For CdTe (wurtzite), the thickness of a film with (10-10) faces is varied until the ionisation energy reaches 5.737 eV within 0.005 eV. All runs use HSE06@PBE in GPAW. Before these calculations, all structures had been relaxed with PBE. Runs are available only at the following settings: 4, 8.1, 12.1 and 16.2 Å.

A first calculation at 8.1 Å gives 5.768 eV. With one result too high and no direction known, the next run goes to 12.1 Å. It gives 5.734 eV. The target of 5.737 eV is met within the tolerance after two runs.